Aim: find the biaxial strain in the (10-10) plane at which SiGe (P-6m2) has a mean nearest-neighbour distance of 2.398 Å, within 0.001 Å, using Tersoff in LAMMPS. Settings are limited to 0, +0.8, +1.6 and +2.4 %.

The first run, at 0 %, gives 2.390 Å. Stretching a crystal usually moves its atoms apart. With the current value too low, the next setting is +0.8 %, which yields 2.398 Å. With this result inside the tolerance, the search is complete.